### Tuning the volume per atom of Co11Pd3 (P3m1) by biaxial strain in the (0001) plane

Target: volume per atom of Co11Pd3 (P3m1) equal to 11.81 Å³, tolerance 0.04 Å³. Variable: biaxial strain in the (0001) plane. Method: MACE-MPA-0. Program: MACE 0.3.16. Runs are available only at the following settings: -2.4, -1.2, 0, +1.2 and +2.4 %.

First run: setting 0 %, result 12.03 Å³. As stretching a crystal usually gives it more volume, a value that is too high indicates on which side to continue. The next run uses -1.2 % and yields 11.82 Å³. The tolerance is met. No further runs are made.